Question for this entry: at which share of Ta replaced by Hf does the lattice parameter a of TaC (rock salt) come to 3.238 Å (within 0.006 Å)? I answer it with PBE runs in VASP. My runs have to be done at one of 0, 33.3, 66.7 and 100 %.

Run 1 at 100 %: 3.286 Å. My starting point was already at the end of the range, and the result there was too high. That leaves only one direction to go, so the next run was 66.7 %, which gave 3.242 Å. That matches 3.238 Å within tolerance. Done.